## Finding the strain along [010] under uniaxial stress at which AlGaIn2O6 (Cm) reaches a wanted volume per atom

We look for the strain along [010] under uniaxial stress at which AlGaIn2O6 (Cm) has a volume per atom of 11.54 Å³ (to within 0.01 Å³), using PBEsol in VASP. Runs can be performed at -3, -2, -1 and 0 %, but not at any intermediate setting.

The first calculation, at 0 %, yields 11.65 Å³. Because stretching a crystal usually gives it more volume, a value that is too high points toward -1 %. That run gives 11.60 Å³.

A straight line through the last two runs reaches the target at about -2.2 %. The nearest available setting, -2 %, gives 11.54 Å³. This lies within the tolerance, which completes the search.